For Cs2SnCl6 (Fm-3m), the share of Cl replaced by Br is sought at which the mean nearest-neighbour distance equals 2.900 Å to within 0.009 Å. The calculations use optB88-vdW in CP2K 2026.2. The available settings are limited to 0, 33.3, 66.7, 83.3 and 100 %, and no runs can be made at other values.

The initial run at 66.7 % gives a value of 2.873 Å. The result falls short of the target. To find which way to go, a further run is made at 33.3 %, which gives 2.812 Å. From a straight line through the last two points, about 81 % is expected to meet the target. The nearest setting is 83.3 %, and it gives 2.900 Å. The result lies within the tolerance of the target value, so the search is complete after three runs.